Determination of the biaxial strain in the (001) plane at which CrFeI4 (Cmmm) attains a specified strain normal to the plane

Calculations with PBEsol in VASP 6.6.1 are carried out at several values of the biaxial strain in the (001) plane until the strain normal to the plane of CrFeI4 (Cmmm) lies within 0.2 % of 1.9 %. Results can be obtained at -2, -1, +1 and +2 % and at no other setting.

The search begins at +2 %, which gives -1.8 %.

The search has so far produced a value that is too low. Because a crystal that is stretched in a plane usually gets thinner across it, it proceeds to +1 %, where the result is -0.9 %.

A straight line through the last two runs reaches the target at about -2.1 %. The nearest available setting, -2 %, gives 1.8 %.

That result lies within the tolerance, and the search is complete.